For Sc5In2N7 (R-3m), the volume per atom depends on the biaxial strain in the (0001) plane. The aim is to find the setting that gives 12.235 Å³ within a tolerance of 0.020 Å³, and PBE calculations in VASP 6.6.1 are used for this. It is assumed that runs are possible at 0, +0.75, +1.5 and +2.25 % and at no other settings.

The search is begun at +2.25 %, where 12.373 Å³ is found.
The next setting is fixed by the observation that stretching a crystal usually gives it more volume. As the present value is too high, the run is made at +1.5 %. It gives 12.236 Å³.
The target of 12.235 Å³ is thus met within the tolerance, and the search is complete after two runs.